Which of 11 crystals of three elements reaches a shear modulus of 82 GPa? A deviation of up to 3 GPa is accepted. The candidates are calculated one after the other, using PET-OMat-S in UPET 0.3.1. For each candidate, the mean nearest-neighbour distance was calculated earlier. The table below collects these values.

| candidate | mean nearest-neighbour distance (Å) |
|---|---|
| PtIrMo6 (Pm-3) | 2.554 |
| AlNiCu (Pmmm) | 2.406 |
| Ni2AuSn (P4/mmm) | 2.707 |
| ScTaC2 (P6_3/mmc) | 2.257 |
| Hf4CN3 (Pm-3m) | 2.282 |
| Pt3IrSi4 (Pm) | 2.422 |
| MnCrP2 (P-3m1) | 2.316 |
| FeCo2Ni (R-3m) | 2.493 |
| TaVO4 (Pnc2) | 1.965 |
| ZnSiAs2 (I-42d) | 2.415 |
| Ag2PtIr3 (P4mm) | 2.736 |

Guide for the search: earlier results for crystals of three elements. In these, the shear modulus is mostly lower where the mean nearest-neighbour distance is larger.

The first candidate is Ni2AuSn. Its shear modulus comes out as 42 GPa. The value lies below the target. So the next candidate should have a smaller mean nearest-neighbour distance. FeCo2Ni is chosen, at 2.493 Å. Its result is 55 GPa. The last two results define a straight line. It reaches the target near a mean nearest-neighbour distance of 2.049 Å. TaVO4 is the nearest candidate left, at 1.965 Å. It gives 81 GPa. This crystal matches the target of 82 GPa. The search is complete after three runs.